Which of 12 films with (010) faces has an ionisation energy of 5.8 eV, within 0.1 eV? The ionisation energy is calculated for one candidate at a time. The calculations use PBE+D3(BJ) in SIESTA 5.4.2. The crystal structures were relaxed beforehand with PBEsol.

Earlier calculations give the band gap of each candidate. The table lists them.

| candidate | crystal structure | film | band gap (eV) |
|---|---|---|---|
| MgZn2CdO4(010) | Cm | 5.0 Å | 1.71 |
| Si3GeO8(010) | Immm | 9.0 Å | 2.95 |
| SiGeSnN4(010) | P2_1/m | 7.8 Å | 0.27 |
| Si2GeN4(010) | P2_1/m | 5.9 Å | 1.58 |
| ZnCdHg4Se6(010) | Cm | 19.2 Å | 0.51 |
| LiAuTe4(010) | P2/c | 8.8 Å | 0.58 |
| GaIn4AsP4(010) | Cm | 6.2 Å | 0.58 |
| Al4AsP3(010) | Cm | 3.9 Å | 2.18 |
| La2S2O(010) | Pnma | 4.1 Å | 2.65 |
| CsPbBr3(010) | Pnma | 9.1 Å | 3.25 |
| AlGa2As3(010) | Cm | 18.1 Å | 0.96 |
| AlIn2P3(010) | Imm2 | 12.2 Å | 1.31 |

For films with (010) faces, earlier results link two properties. When the band gap is larger, the ionisation energy is mostly higher. The search follows this trend. The first candidate is ZnCdHg4Se6(010). Its ionisation energy comes out at 5.4 eV. Too low. The next candidate needs a larger band gap. That is AlIn2P3(010), at 1.31 eV. Its result is 5.1 eV. This step went the wrong way. AlIn2P3(010) was chosen for its band gap, but the result moved away. The band gap alone does not decide. The search continues. To bring the value up toward the target, we pick a crystal with a larger band gap, namely MgZn2CdO4(010) with 1.71 eV. It yields 5.6 eV. That is too low. So the next crystal should have a larger band gap. The choice is Al4AsP3(010), with a band gap of 2.18 eV. It gives 5.7 eV. The search ends here. This crystal is the one sought.